## Which of the crystals of space group P3m1 meets a target maximum zone-centre phonon frequency without LO shift

Among 13 crystals of space group P3m1, which one reaches a maximum zone-centre phonon frequency without LO shift of 345 cm⁻¹, within 20 cm⁻¹? Calculations with PET-MAD-S 1.6+D3(BJ) in UPET go through them one at a time.

Here is the volume per atom for each candidate, taken from earlier calculations.

| candidate | volume per atom (Å³) |
|---|---|
| Ga8Te2Se3S3 | 24.557 |
| ScAl2Ga3As6 | 23.407 |
| CaZnSeS | 26.186 |
| Al2SbP | 24.454 |
| Si2Ge2SnC | 19.188 |
| Ga2In2Se3S | 25.948 |
| ZnHgBiI | 34.927 |
| Be3CdSeS3 | 17.268 |
| GaInAs2 | 25.247 |
| BeCdSeS | 20.622 |
| Si3SnC4 | 11.641 |
| Al2InAsP2 | 22.669 |
| AgAuIBr | 28.997 |

The choice is guided by a trend seen earlier for crystals of space group P3m1: those with a larger volume per atom tend to have a lower maximum zone-centre phonon frequency without LO shift. First up is ScAl2Ga3As6, which gives 378 cm⁻¹. The result is above the target. Moving to a larger volume per atom, we try Al2SbP (24.454 Å³), which gives 412 cm⁻¹. Against the rule of thumb, Al2SbP took the result further from the target. Clearly volume per atom is not the whole story, and we continue. Since the result is above the target, I picked CaZnSeS, with a larger volume per atom of 26.186 Å³, and got 353 cm⁻¹. That is a match, which ends the search after three runs.